At which isotropic strain does the volume per atom of Sr3BiN (Pm-3m) come to 30.3 Å³, within 0.2 Å³? PBE calculations in the unnamed code were used to find out. The available runs covered -3.34, -2.35, 0 and +1.59 %, and nothing in between or beyond.

At 0 %, the initial run yielded 28.9 Å³.

It was known that a stretched lattice has more volume per atom. As the current value was too low, the search moved to +1.59 %, which gave 30.4 Å³.

That value lay within the tolerance, and the search was closed.